Calculations with EAM in LAMMPS 22 Jul 2025 are made for one candidate at a time to find which of 11 films that contain aluminium has a surface energy of 1.417 J/m² to within 0.010 J/m². Table of mean nearest-neighbour distances for all candidates, taken from earlier calculations:

| candidate | crystal structure | film | mean nearest-neighbour distance (Å) |
|---|---|---|---|
| AlAg(11-20) | R-3m | 7.3 Å | 2.774 |
| TiTaAl8(110) | P2/m | 5.1 Å | 2.702 |
| Al4Ag3(100) | C2/m | 5.7 Å | 2.806 |
| AlCo(110) | CsCl type | 22.2 Å | 2.412 |
| Al2Ni(11-20) | P-3m1 | 11.1 Å | 2.460 |
| Al3Ni2(0001) | P-3m1 | 14.7 Å | 2.431 |
| Al7Cu(11-20) | R-3m | 5.7 Å | 2.697 |
| TiAl4Cu(010) | Amm2 | 7.9 Å | 2.748 |
| Al4Cu3(100) | C2/m | 13.1 Å | 2.552 |
| TaAl3(100) | I4/mmm | 3.9 Å | 2.783 |
| AlCoAgPt(110) | F-43m | 4.3 Å | 2.599 |

For films that contain aluminium, earlier results link a larger mean nearest-neighbour distance to a mostly lower surface energy. The next candidate is chosen on that basis.

TiTaAl8(110) is calculated first and gives 1.088 J/m². Too low. Moving to a smaller mean nearest-neighbour distance, AlCoAgPt(110) (2.599 Å) is calculated and yields 1.233 J/m². The last two results, joined by a straight line, point to a mean nearest-neighbour distance of roughly 2.468 Å. Next: Al2Ni(11-20) (2.460 Å), result 1.424 J/m². This crystal meets the target, and no further candidates need to be checked.